**Finding the thickness of a film with (101) faces that gives TiCu (P4/nmm) a target mean nearest-neighbour distance**

The aim is to find the thickness of a film with (101) faces that brings the mean nearest-neighbour distance of TiCu (P4/nmm) to 2.5765 Å, within 0.0006 Å. Each run is a PBE calculation in the unnamed code. For reference, the available settings are 8.3, 11.1, 13.8 and 16.6 Å, and no others.

At 13.8 Å, the first calculation yields 2.5866 Å.

The value is above the target, and a single run cannot tell the direction, so we try 8.3 Å next. The result is 2.5763 Å.

This falls within the tolerance, so the search is complete.